Goal for GaAs (wurtzite): find the strain along [1-100] under uniaxial stress that gives a volume per atom of 23.905 Å³, to within 0.020 Å³. Runs are done in tblite 0.8.0 at the GFN1-xTB level. We can set up runs at -2.4, -1.6, -0.8 and 0 % and at no other setting.

Beginning with 0 %, the value comes out at 24.062 Å³.

So far the value is too high. Known from physics: stretching a crystal usually gives it more volume. Next run uses -0.8 % and gives 23.963 Å³.

The last two runs, joined by a straight line, put the target near -1.27 %. Next is -1.6 %, the nearest available, with 23.860 Å³.

Neighbouring settings -1.6 % and -0.8 % bracket 23.905 Å³, and neither result is within the tolerance. So no setting is found. -1.6 % comes closest with 23.860 Å³. Interpolating linearly gives about -1.25 % for the target.